At what biaxial strain in its plane does the electron affinity of SbAsN2 (single layer) come to 3.034 eV, within 0.005 eV? Calculations with PBE in ABINIT answer this. The available settings are limited to 0, +0.75, +1.5 and +2.25 %.

The first calculation is done at 0 %. It comes out at 3.019 eV. The first run already used a setting at one end of the range, and its result came out too low. That leaves only the settings on one side, so the next run uses +0.75 %, which gives 3.034 eV. This is close enough to the target, and no further runs are needed.